### Searching silver-doped crystals for a target change in volume per atom

Which of 13 silver-doped crystals has a change in volume per atom of 1.983 %, within 0.200 %? We calculated the change in volume per atom for one candidate at a time with PBE in VASP. For each candidate, the distance to the site's neighbours from earlier calculations is as follows:

\begin{tabular}{lrrr}
\hline
candidate & crystal structure & defect & mean distance to neighbours (Å) \\
\hline
YMg & CsCl type & Ag-doped, cell of 32 atoms & 3.123 \\
Cu & fcc & Ag-doped, cell of 27 atoms & 2.627 \\
Mg4ZnO5 & R-3m & Ag-doped, cell of 40 atoms & 2.268 \\
Pb5Te4Se & Fmmm & Ag-doped, cell of 30 atoms & 3.150 \\
MgVAs2 & P6\_3/mmc & Ag-doped, cell of 32 atoms & 2.799 \\
CoNi3Si8 & Cmmm & Ag-doped, cell of 24 atoms & 2.524 \\
MgZnGe2O6 & R3 & Ag-doped, cell of 40 atoms & 2.265 \\
ZnHgC2O6 & R-3 & Ag-doped, cell of 40 atoms & 2.397 \\
Nb3Pb & Pm-3n & Ag-doped, cell of 32 atoms & 2.954 \\
SiGeO4 & Cmmm & Ag-doped, cell of 24 atoms & 2.036 \\
ZnAl4Cu & I422 & Ag-doped, cell of 24 atoms & 2.709 \\
MgSiO3 & C2/m & Ag-doped, cell of 30 atoms & 2.267 \\
MgSbF5 & P2\_1/c & Ag-doped, cell of 28 atoms & 2.281 \\
\hline
\end{tabular}

Earlier results for silver-doped crystals suggest that the change in volume per atom is mostly smaller where the distance to the site's neighbours is larger, and the search uses this as a guide.

For Ag-doped MgZnGe2O6, the first candidate, the change in volume per atom is 2.255 %. Too high. A larger distance to the site's neighbours should help, so Ag-doped MgSbF5 (2.281 Å) comes next, giving 3.944 %. With Ag-doped MgSbF5 the result drifted away from the target, against expectation from the distance to the site's neighbours. So the distance to the site's neighbours is not all that counts, and we went on. To bring the value down toward the target, we move to a larger distance to the site's neighbours with Ag-doped Cu, whose distance to the site's neighbours is 2.627 Å. Its result is 1.923 %. That identifies the crystal sought, and no further candidates are needed.